The biaxial strain in the (001) plane required for the mean nearest-neighbour distance of Zn2SeS (P-4m2) to reach 2.3652 Å, within a tolerance of 0.0010 Å, is located by a series of PBEsol runs in ABINIT. The search was confined to the discrete settings 0, +1, +2 and +3 %.

At +3 %, a value of 2.3788 Å is obtained. +1 % was tried next, because the value so far was too high and stretching a crystal usually moves its atoms apart. It gave 2.3653 Å. The tolerance is therefore satisfied, and the search was completed after two runs.